Tuning the formation energy of Mg3Zn5S8 (Pm) by share of Zn replaced by Cd

The question is which share of Zn replaced by Cd gives Mg3Zn5S8 (Pm) a formation energy of -1.01 eV/atom, allowing 0.01 eV/atom. It is settled by LDA calculations in VASP 6.6.1. Of all possible settings, only 0, 20, 60, 80 and 100 % are covered by calculations.

The search begins at 20 %, with a result of -1.08 eV/atom. This is too low. A single run does not show which way to go, so a second run is made at 0 %. It gives -1.11 eV/atom. A straight line through the last two runs reaches the target at about 67 %. The nearest available setting is 60 %, which gives -1.03 eV/atom. Drawing a straight line through the two latest results puts the target near 75 %. At 80 %, the nearest setting, the result is -1.01 eV/atom. With -1.01 eV/atom at 80 %, the -1.01 eV/atom target is reached after four runs.